We search 11 films with (11-20) faces for an electron affinity of 4.8 eV, within 0.1 eV, running PBEsol in the unnamed code for one candidate at a time. From earlier calculations, the band gap of each candidate is already known:

```
candidate         crystal structure             film  band gap (eV)
SrZn2Sb2(11-20)               P-3m1            4.5 Å          1.213
InCuO2(11-20)                  R-3m            9.9 Å          0.296
CaCdGeP2(11-20)              P6_3mc            4.0 Å          0.551
Ga2AsP(11-20)                  P3m1            5.9 Å          0.855
In3P2N(11-20)                  P3m1            7.9 Å          0.748
WSiC2(11-20)                 P6_3mc            6.2 Å          0.175
SiGe2Sn(11-20)                 P3m1  4.1 Å, H-capped          2.490
GeSn5C4(11-20)                  R3m            7.5 Å          0.411
CaSnO3(11-20)                   R-3            8.3 Å          2.155
Al2InAsP2(11-20)               P3m1            4.0 Å          1.956
In2S3(11-20)                   R-3c           13.1 Å          0.470
```

For films with (11-20) faces, earlier results show that the electron affinity is mostly smaller where the band gap is larger. We let this guide the search.

The calculation for CaCdGeP2(11-20), our first candidate, gives an electron affinity of 3.9 eV. The result is below the target, which points to a crystal with a smaller band gap. For WSiC2(11-20), with a band gap of 0.175 eV, the value obtained is 4.8 eV. That matches the target within the tolerance. This crystal is the one we were looking for.